Of 14 crystals that contain zirconium, one is sought whose density is 4.94 g/cm³, within 0.20 g/cm³. Runs use PBE in the unnamed plane-wave code, one candidate after another. The table lists the mean atomic mass of each candidate, which is already known.

| candidate | mean atomic mass (u) |
|---|---|
| ZrTi3O8 (P-4m2) | 30.2 |
| ZrRuN2 (P4/mmm) | 55.1 |
| Zr3SiO8 (Pm-3m) | 35.8 |
| Zr2Ti3C5 (I4/mmm) | 38.6 |
| Zr2PdSi4Ge (Pmmn) | 59.2 |
| Mg3ZrN (P4/mmm) | 35.6 |
| ZrC (CsCl type) | 51.6 |
| Zr2Si3 (R-3m) | 53.3 |
| ZrAl3B3N (P-62m) | 27.3 |
| Zr2B (P6/mmm) | 64.4 |
| Zr2Pd2Se (Pmmm) | 94.9 |
| Y3Zr2F (I4/mmm) | 78.0 |
| Zr2TaGe2 (P4/mmm) | 101.7 |
| Li3ZrN2 (P-6m2) | 23.3 |

Earlier results for crystals that contain zirconium show that those with a higher mean atomic mass mostly have a higher density. This guides the choice here, though the rule is drawn from crystals that contain zirconium only.

First candidate: ZrRuN2. It gives 8.68 g/cm³.

Since the value is too high, Li3ZrN2 is chosen for its lower mean atomic mass of 23.3 u. Its result is 2.69 g/cm³.

On a linear estimate the target needs a mean atomic mass of about 35.2 u. Among the remaining candidates, Mg3ZrN is closest at 35.6 u. Its result is 2.74 g/cm³.

That is too low, so next comes a crystal with a higher mean atomic mass: Zr2Si3, at 53.3 u. It gives 4.94 g/cm³.

This is the crystal that was looked for, so the search ends here.